Among 10 crystals of space group Fm-3m, the one with a formation energy of -2.188 eV/atom, within 0.090 eV/atom, was sought. The formation energy was calculated for one candidate at a time with LDA in SIESTA 5.4.2. For each candidate, the mean nearest-neighbour distance is known from previous calculations and is shown in the table below.

```
candidate,mean nearest-neighbour distance (Å)
TaPb2BiO6,2.194
Cs2CdPbI6,3.178
Nb3W,2.787
Cs2CdHgCl6,2.790
Rb2NbBiO6,2.175
CaMoPb2O6,2.128
Sr2VInO6,2.063
SrIrPb2O6,2.135
Ba2MgWSe6,2.695
Cu6AuPt,2.580
```

For crystals of space group Fm-3m, earlier results indicate that the formation energy is mostly higher where the mean nearest-neighbour distance is larger. This was taken into account when the candidates were chosen.

First, SrIrPb2O6 was calculated, yielding a formation energy of -1.651 eV/atom.

This result is too high, so a candidate with a smaller mean nearest-neighbour distance was taken next: Sr2VInO6, with a mean nearest-neighbour distance of 2.063 Å. It gave -2.881 eV/atom.

A straight line through the last two results places the target at a mean nearest-neighbour distance of about 2.104 Å. Of the remaining candidates, CaMoPb2O6 comes nearest (2.128 Å), and it gave -2.221 eV/atom.

The result matches the target of -2.188 eV/atom, and the search among the crystals was ended.